The question is which pressure brings the lattice parameter a of MoSe2O9 (Cmmm) to 6.838 Å, within 0.009 Å. It is answered by PBEsol calculations carried out with VASP 6.6.1. Runs are available at 0, 3, 6 and 9 GPa and at no intermediate or further settings.

The first run, at 9 GPa, gives 6.735 Å. So far the result is too low. From physics, pressure usually shortens the lattice parameters. Accordingly, 3 GPa was run next, and it gave 6.840 Å. Since this is close enough to 6.838 Å, the search is complete.